The minimum direct gap of WMoSeS3 (single layer) was to be brought to 1.77 eV, within 0.01 eV, by choosing the strain along the line at right angles to a shortest lattice vector under uniaxial stress. Each run used PBEsol in VASP. Runs were possible only at -1.6, -0.8, 0, +0.8 and +1.6 %.

A first calculation at 0 % returned 1.81 eV. Too high, but one point did not fix the direction. A second run at +1.6 % gave 1.73 eV. The last two results, joined by a straight line, pointed to about +0.80 %. The nearest setting was +0.8 %, which gave 1.77 eV. That met the target of 1.77 eV within the tolerance, which closed the search.